## Search among crystals that contain germanium for a target band gap

Target: band gap of 6.65 eV (tolerance 0.20 eV). Candidates: 10 crystals that contain germanium. Method: mBJ, VASP, one candidate per run. Crystal structures were relaxed with r2SCAN before these calculations. Each candidate is listed with its known mean atomic mass.

```
candidate	structure	mean atomic mass (u)
GeN2	Pa-3	33.5
ZrTi2Ge3O9	P4/mmm	36.6
SiGe3O8	C2	31.2
Ge2Sb2Se5	Cm	87.1
TiGe2SnO6	Fm-3m	40.8
K2GePbO4	C2	52.8
CaGe2O5	P-1	33.2
HfSi2GeO8	P-1	36.3
ScGeBiTe2S2	Imm2	92.3
Ag4SiGeS6	P1	60.4
```

Among crystals that contain germanium, a higher mean atomic mass has mostly gone with a smaller band gap in earlier results, and the search uses this. Ag4SiGeS6 is calculated first. Result: 1.74 eV. The value is too low. CaGe2O5, whose mean atomic mass is lower at 33.2 u, is calculated next and gives 4.71 eV. The result falls short of the target. The next choice, SiGe3O8, has a lower mean atomic mass of 31.2 u and gives 6.52 eV. The crystal sought has been found, after three runs.